## Setting the mean nearest-neighbour distance of AlAs (zinc blende) with the pressure: a worked example

Which pressure gives AlAs (zinc blende) a mean nearest-neighbour distance of 2.477 Å? We accept any result within 0.001 Å. To find out, we run rVV10 calculations in Quantum ESPRESSO. Keep in mind that only a few settings are available. They are 0, 0.5, 1, 1.5 and 2 GPa.

Our starting point is 0 GPa. There the calculation gives 2.495 Å. The current value is too high. Here the physics helps, since pressure usually brings the atoms closer together. The next setting is therefore 0.5 GPa. It gives 2.489 Å.

From the last two runs, a linear estimate gives about 1.50 GPa. The nearest available setting is 1.5 GPa. It yields 2.477 Å. We have hit the target within the tolerance. The search is over.